### Identifying a crystal with a specified band gap among crystals of space group R3m

We looked for a band gap of 0.634 eV, within 0.100 eV, among 14 crystals of space group R3m. One candidate at a time was calculated with r2SCAN+rVV10 in VASP 6.6.1. All structures were first relaxed with PBEsol, a method other than the one used here.

The candidates and their known mean atomic mass are listed below.

\begin{tabular}{lr}
\hline
candidate & mean atomic mass (u) \\
\hline
AlInAs2 & 72.91 \\
Hg2PF & 112.79 \\
Lu2GaPt8Sb & 175.17 \\
YInTeSe & 102.57 \\
YSc3GaN5 & 36.35 \\
ZrSi2N4 & 29.06 \\
MgScGa3CdO8 & 37.06 \\
Cd5Te4Se & 115.14 \\
Zn2SeS & 60.45 \\
ScGaAsP & 55.14 \\
HfSi2N4 & 41.53 \\
MnZnTe2 & 93.88 \\
TiSi2N4 & 22.87 \\
Zr2TaNb2N5 & 61.92 \\
\hline
\end{tabular}

For crystals of space group R3m, earlier results indicate that the band gap is mostly smaller where the mean atomic mass is higher. The choice of candidates follows this trend.

1. We started with YInTeSe, which gave 0.205 eV.
2. The last result fell short of the target. We therefore moved to a lower mean atomic mass and calculated MnZnTe2 (93.88 u), obtaining 0.603 eV.

It is therefore the crystal that was looked for. The search required two runs.